Our question: at what share of Ga replaced by Sc does the volume per atom of GaInCu2O4 (P-3m1) reach 13.0 Å³, within 0.1 Å³? We answer it with PBE calculations in CP2K 2026.2. We can only run the calculation at a fixed set of settings. These are 0, 33.3, 66.7 and 100 %.

Run one, at 100 %, gives 13.8 Å³. The first run sat at the edge of the available settings. Its result was too high, so every remaining candidate lies on one side. We try 33.3 % and get 13.3 Å³. The value improved but has not reached the target. We push on to 0 %. This gives 13.0 Å³. That is within the tolerance, so the search ends.